## Which biaxial strain in its plane gives WMoSe2S2 (single layer) the mean nearest-neighbour distance we want

At what biaxial strain in its plane does the mean nearest-neighbour distance of WMoSe2S2 (single layer) come to 2.4595 Å (within 0.0007 Å)? To find out, we ran GFN1-xTB calculations in tblite. The available settings are -0.8, 0, +0.8 and +1.6 %, and no others can be run.

At −0.8 %, the first calculation gives 2.4545 Å.

We know that stretching a crystal usually moves its atoms apart. With the current value too low, that points toward +0.8 %, which comes out at 2.4640 Å.

A straight line through the last two runs reaches the target at about +0.04 %. The nearest available setting is 0 %, which gives 2.4591 Å.

That lands within the tolerance, so we are done after three runs.